Finding the biaxial strain in the (111) plane that gives AlN (zinc blende) a chosen density

For AlN (zinc blende), we search for the biaxial strain in the (111) plane that brings the density to 3.193 g/cm³, allowing a deviation of 0.010 g/cm³. All runs use MACE-MPA-0+D3(BJ) in MACE 0.3.16. Only the following settings are available for runs: -2, -1, 0, +1 and +2 %.

The run at 0 % comes first and gives 3.241 g/cm³. Our current result is too high. We know that stretching a crystal usually lowers its density, and this tells us to move to +2 %. There the value is 3.142 g/cm³. From a straight line through the last two points we estimate +1.0 %. The closest setting available is +1 %, giving 3.191 g/cm³. That is within the tolerance, and the search is complete.